The question was at which strain along [0001] under uniaxial stress the minimum optical phonon frequency of ThAl2 (P6/mmm) reaches 138.75 cm⁻¹, within 1.00 cm⁻¹. We answered it with r2SCAN calculations in VASP 6.6.1. The possible settings were -1.2, 0, +1.2 and +2.4 %, and runs were restricted to these.

We started at -1.2 %, which gave 154.09 cm⁻¹. After the first run at the end of the range gave too high a value, the only settings left were on one side of it. We ran 0 % next. The result was 146.23 cm⁻¹. Drawing a straight line through the last two results put the target near +1.1 %. The closest setting we could use was +1.2 %. It gave 141.37 cm⁻¹. The last two runs, joined by a straight line, pointed to about +1.8 %. The next run was at +2.4 %, the nearest available setting, and gave 135.42 cm⁻¹. Results for +1.2 % and +2.4 %, two neighbouring settings, enclosed the target of 138.75 cm⁻¹. Both lay outside the tolerance, so the search stopped without a match. Of the two, +1.2 % was closer with 141.37 cm⁻¹, and a linear estimate put the target at about +1.7 %.